### Searching crystals that contain scandium for a target maximum zone-centre phonon frequency without LO shift

The search covers 11 crystals that contain scandium. The goal is a maximum zone-centre phonon frequency without LO shift within 10 cm⁻¹ of 356 cm⁻¹, computed with WC in SIESTA for one candidate after another.

Earlier calculations give the mean nearest-neighbour distance of each candidate:

```
candidate	structure	mean nearest-neighbour distance (Å)
ScS	rock salt	2.576
LuSc2N3	Immm	2.252
Sc2AgAsSe2	I-4m2	2.581
Sc3TiN4	Pm-3m	2.201
ScAlO3	R-3	1.925
ScCuNF	P3m1	1.950
ScZn3C2	P6/mmm	2.311
ScHfSi	P6_3/mmc	2.757
YScN2	P4/mmm	2.343
LaSc3B	Pm-3m	2.603
ScN	rock salt	2.237
```

The choice follows a trend from earlier results for crystals that contain scandium: where the mean nearest-neighbour distance is larger, the maximum zone-centre phonon frequency without LO shift is mostly lower. The first calculation, for Sc3TiN4, gives a maximum zone-centre phonon frequency without LO shift of 568 cm⁻¹. The value is too high. Moving to a larger mean nearest-neighbour distance, we take Sc2AgAsSe2, whose mean nearest-neighbour distance is 2.581 Å, and obtain 275 cm⁻¹. The last result is below the target, so YScN2 follows, whose mean nearest-neighbour distance of 2.343 Å is smaller. It yields 528 cm⁻¹. A straight line through the last two results puts the target at a mean nearest-neighbour distance of about 2.505 Å. Of the remaining candidates, ScS comes nearest (2.576 Å) and gives 321 cm⁻¹. The search ends without a match. Based on the results so far and the rule guiding the search, the wanted crystal should have a mean nearest-neighbour distance between 2.343 Å and 2.576 Å, but none of the untried candidates falls in that range. The closest result was that of ScS, at 321 cm⁻¹.